Nb2MnCoSb2 (R3m): tuning the uniaxial stress through the strain along [11-20] under uniaxial stress

The task is to find the strain along [11-20] under uniaxial stress that brings the uniaxial stress of Nb2MnCoSb2 (R3m) to −1.2 GPa, within 0.2 GPa. Each run is a calculation with SevenNet-0 in SevenNet 0.13.0. Runs are possible at -3, -1.5, +1.5 and +3 %, and at no other setting.

The first setting is +1.5 %. It gives 1.0 GPa. So far the result is too high. It is known that more stretching needs more tensile stress. The search therefore moves to −3 %. The value there is −2.0 GPa. On a linear estimate, the target lies at about −1.8 %. The nearest setting we can use is −1.5 %. There the value is −1.1 GPa. The target of −1.2 GPa is thus met. The search required three runs.